The question here is which pressure gives KCl (rock salt) a heat capacity at 300 K of 24.9 J/(K·mol of atoms), within 0.1 J/(K·mol of atoms), and we settled it with PET-OMAD-S calculations in UPET. Calculations are available only at 0, 2, 4 and 8 GPa, so the answer is limited to these settings.

We started at 8 GPa, which gives 23.7 J/(K·mol of atoms).
With the first run at an extreme setting giving too low a value, there was only one way to go, and 2 GPa was run next, giving 24.9 J/(K·mol of atoms).
This is within the tolerance, which ends the search after two runs.